## NbB2 (P6/mmm): finding the right pressure for a target transverse speed of sound

Looking for the pressure that puts the transverse speed of sound of NbB2 (P6/mmm) at 5.254 km/s to within 0.010 km/s, using PET-OMAD-S calculations in UPET 0.3.1. The available settings are limited to 0, 2, 4, 6 and 8 GPa, and the answer must be sought among these.

Run 1 at 0 GPa gives 5.144 km/s. Since the first run already used an extreme setting and its value was too low, the search can only move one way. 4 GPa is next and gives 5.255 km/s. This falls within the tolerance of the target, and the search ends after two runs.